## The biaxial strain in its plane at which Sb2Te3 (single layer) reaches the wanted ionisation energy

The question was which biaxial strain in its plane brings the ionisation energy of Sb2Te3 (single layer) to 5.189 eV, give or take 0.020 eV. I answered it with PBE runs in CP2K. Keep in mind that the settings are limited to -3, -1.5, 0, +1.5 and +3 %.

The starting point was +3 %, which gave 5.287 eV. My first run was at an end of the range. The value came out too high. That leaves settings on one side only, so I moved to 0 %. It gives 5.107 eV.

A linear estimate from the last two runs puts the target near +1.4 %. I used +1.5 %, the closest setting available. The result was 5.190 eV. This lies within the tolerance of the target. The search took three runs.

The table below lists every run in order.

```json
[
  {"strain (%)": 3, "ionisation energy (eV)": 5.287},
  {"strain (%)": 0, "ionisation energy (eV)": 5.107},
  {"strain (%)": 1.5, "ionisation energy (eV)": 5.190}
]
```